I wanted to find the pressure at which TiPbSO2 (Pmm2) has a density of 7.4 g/cm³, give or take 0.1 g/cm³, and used PBEsol in GPAW to get there. Keep in mind that I can only compute at 0, 3, 6 and 9 GPa.

My first run was at 0 GPa, which gives 6.7 g/cm³. At this point the value is too low. Since pressure raises the density, I moved to 6 GPa, which gave 7.2 g/cm³. A straight line through the last two runs reaches the target at about 8.4 GPa. The nearest setting I can use is 9 GPa, which gives 7.4 g/cm³. That falls inside the tolerance, and the search took three runs in total.